Search over 13 crystals that contain tin for a Fermi velocity of 7.82 ×10⁵ m/s, within 0.30 ×10⁵ m/s. Method: PBEsol. Program: PySCF 2.15.1. One candidate per run. The crystal structures come from an earlier relaxation with r2SCAN. The mean atomic mass of each candidate is already known:

| candidate | structure | mean atomic mass (u) |
|---|---|---|
| SnSb | P6/mmm | 120.23 |
| Ca2GeSn | Amm2 | 67.87 |
| SnSe | CsCl type | 98.84 |
| Cu2AgSn | Heusler | 88.42 |
| SiGeSn2 | R3m | 84.53 |
| CuPd2Sn | Heusler | 98.77 |
| AuSn | P4/mmm | 157.84 |
| HgSnSe2 | P4/mmm | 119.31 |
| CdSnSe2 | P4/mmm | 97.27 |
| Pt2Sn | I4/mmm | 169.62 |
| SiSn | R-3m | 73.40 |
| ZnSnSe2 | P4/mmm | 85.51 |
| SnSb | zinc blende | 120.23 |

For crystals that contain tin, mean atomic mass and Fermi velocity mostly rise together: a higher mean atomic mass, a higher Fermi velocity. This guides which candidate comes next.

1. First candidate: SnSb (P6/mmm), with 13.83 ×10⁵ m/s.
2. Too high, so the search moves to a lower mean atomic mass. Ca2GeSn has 67.87 u and gives 4.06 ×10⁵ m/s.
3. A linear estimate from the last two results gives a mean atomic mass of about 88.02 u. The nearest candidate left is Cu2AgSn (88.42 u). Result: 12.12 ×10⁵ m/s.
4. A straight line through the last two points meets the target near a mean atomic mass of 77.46 u. Among those left, SiSn is nearest with 73.40 u. Its result is 4.49 ×10⁵ m/s.
5. Linear estimate: a mean atomic mass of about 79.96 u. Nearest remaining candidate: SiGeSn2, with 84.53 u. Result: 4.97 ×10⁵ m/s.
6. This is too low. The next candidate is ZnSnSe2, whose mean atomic mass is higher, at 85.51 u. It gives 8.32 ×10⁵ m/s.

The search ended without a match after six runs. The results so far and the search rule place the wanted mean atomic mass between 84.53 u and 85.51 u. None of the untried candidates falls in that range. The closest result was that of ZnSnSe2, with 8.32 ×10⁵ m/s.